## Which strain along [0001] under uniaxial stress gives Ti (P6/mmm) the volume per atom we want?

At which strain along [0001] under uniaxial stress does the volume per atom of Ti (P6/mmm) reach 17.12 Å³, within 0.02 Å³? We answer this with PET-MAD-S 1.6 calculations in UPET 0.3.1. The settings you can choose from are -1.5, -0.75, 0, +0.75 and +1.5 %, and nothing in between can be run.

We start at +1.5 % and get 17.29 Å³. At this point the result is too high, and stretching a crystal usually gives it more volume. The search therefore continues with 0 %, which yields 17.12 Å³. The result is within the tolerance, and the search is finished after two runs.